### Locating a wanted ionisation energy among sheets that contain selenium

The search covers 9 sheets that contain selenium and seeks an ionisation energy of 4.9 eV, within 0.1 eV, using PBEsol+D3(BJ) in SIESTA for one candidate after another. Before these calculations, a relaxation with PBE+D3(BJ) fixed the crystal structures. Each candidate already has a calculated band gap from earlier work, listed here:

```
candidate,form,band gap (eV)
BiSb3Te4Se2,2 layers,0.42
Sb2Te2Se,single layer,0.70
BiSbTeSe2,3 layers,0.49
GaSe,single layer,2.12
In8Te2Se5S,single layer,1.57
InCuP2Se6,2 layers,0.80
SnSeS,2 layers,0.84
Sb2Se3,single layer,0.83
InSe,single layer,1.71
```

Among sheets that contain selenium, a larger band gap mostly goes with a higher ionisation energy, according to earlier results. The search uses this to choose candidates.

GaSe comes first and gives 5.9 eV.

Since the value lies above the target, the search picks SnSeS, whose band gap of 0.84 eV is smaller. It gives 6.2 eV.

SnSeS moves the result away from the target, which shows that the band gap alone does not decide the outcome. Since the value lies above the target, the search picks BiSb3Te4Se2, whose band gap of 0.42 eV is smaller. It gives 4.9 eV.

BiSb3Te4Se2 gives 4.9 eV and thus meets the target. This ends the search after three runs.